This section searches for the number of layers that brings the minimum direct gap of Ga2Te2ICl (P2/m) to 1.56 eV, within 0.01 eV. All runs use PBE+D3(BJ) in GPAW. We can only run the calculations at 1, 2, 3 and 4 layers.

The search starts at 3 layers, where the result is 1.58 eV.

We are above the target but cannot yet tell which way to go, so we run at 4 layers as well. This gives 1.56 eV. Since the value is within the tolerance, the search ends.